This part looks for a crystal among 11 crystals of three elements whose effective electron mass is 0.065 mₑ, with a tolerance of 0.009 mₑ. Candidates are calculated one after the other with RPBE+D3, using VASP. The minimum direct gap of each candidate is already known from earlier calculations and is listed in the table below.

| candidate | structure | minimum direct gap (eV) |
|---|---|---|
| Al2SbAs | P-4m2 | 0.8 |
| GaBP2 | P-4m2 | 0.8 |
| InAlN2 | Pmn2_1 | 1.0 |
| AlB3As4 | P-43m | 0.9 |
| AlInP2 | Pmn2_1 | 1.6 |
| InAlSb2 | Pmn2_1 | 0.4 |
| Ga3AlAs4 | Amm2 | 0.7 |
| AlInAs2 | Pmn2_1 | 0.6 |
| In2SeS | Pmn2_1 | 1.5 |
| Al4SbAs3 | P3m1 | 0.7 |
| MgZn2O3 | I-4m2 | 1.5 |

For crystals of three elements, previous calculations suggest that a larger minimum direct gap usually goes together with a larger effective electron mass. The search made use of this trend. Starting with Al2SbAs, the effective electron mass comes out as 0.137 mₑ. This is too high, so the next candidate has a smaller minimum direct gap: InAlSb2, with 0.4 eV. It gives 0.038 mₑ. The last two results give a straight line. The target lies at a minimum direct gap of about 0.5 eV. Of the candidates left, AlInAs2 is closest (0.6 eV). It gives 0.059 mₑ. Since this lies within the tolerance, this crystal is the one being searched for.